# Finding the pressure that gives Ba2TiSnO6 (P4/mmm) the wanted lattice parameter a

We want to find the pressure that brings the lattice parameter a of Ba2TiSnO6 (P4/mmm) to 5.67 Å, within 0.01 Å. The lattice parameter a is calculated with PBEsol, using VASP. Only the settings 0, 4, 8 and 16 GPa can be used for the calculations.

We start at 0 GPa, which gives 5.72 Å. The value so far is too high. Since pressure usually shortens the lattice parameters, the next run moves to 4 GPa, which gives 5.67 Å. With this result inside the tolerance, the search for 5.67 Å is complete after two runs.